The question for NbPb2SbO6 (Amm2) is at which biaxial strain in the (010) plane its minimum direct gap reaches 2.119 eV, within 0.020 eV. We answer it with LAK calculations in VASP. The geometries entering these calculations come from an earlier relaxation with PBE. We cannot choose the setting freely, because runs are possible only at -1, 0, +1 and +2 %.

At 0 %, the starting point, the result is 1.963 eV. We are below the target, and with only one run the way forward is not clear. At -1 % the value is 1.844 eV. Drawing a straight line through the last two results, we expect the target near +1.3 %. We run the closest available setting, +1 %, and obtain 2.113 eV. This is within the tolerance of the target, so the search ends here.